Which of 14 crystals that contain chlorine has a bulk modulus of 19.33 GPa, within 1.00 GPa? To answer this, the bulk modulus is calculated candidate by candidate at the PET-OMat-S level using UPET 0.3.1. Previously computed values of the mean nearest-neighbour distance are collected for all candidates in the following table.

| candidate | structure | mean nearest-neighbour distance (Å) |
|---|---|---|
| CaMgAsCl | Pmm2 | 2.6535 |
| K3Cd2Cl7 | I4/mmm | 2.7796 |
| KLaCl4 | R-3m | 2.9271 |
| CsRbSn4Br5Cl5 | P1 | 2.8257 |
| CsCaCl3 | cubic perovskite | 2.9606 |
| Rb2Sn4Br5Cl5 | Cm | 2.8214 |
| Sr4H4Br3Cl | I4mm | 2.7345 |
| Cs2CdPbBr2Cl4 | P4/mmm | 2.9707 |
| KGeAsCl2 | P-6m2 | 2.6992 |
| Ni2Sb2PCl | P2_1 | 2.3870 |
| NaAg3Cl4 | P-43m | 2.6303 |
| TlCl | rock salt | 3.2618 |
| NaAgCl2 | R-3m | 2.8199 |
| Na4MnNiCl8 | P2/m | 2.5706 |

Earlier results for crystals that contain chlorine indicate that those with a larger mean nearest-neighbour distance mostly have a lower bulk modulus, and this trend guides the choice of candidates.

The search starts with CsCaCl3, yielding 23.95 GPa. As this exceeds the target, a crystal with a larger mean nearest-neighbour distance is chosen next: Cs2CdPbBr2Cl4, with 2.9707 Å, which gives 23.90 GPa. With the value too high, a larger mean nearest-neighbour distance is sought, and TlCl (3.2618 Å) is selected. It returns 19.22 GPa. Agreement with 19.33 GPa is achieved within the tolerance, identifying this crystal as the one sought.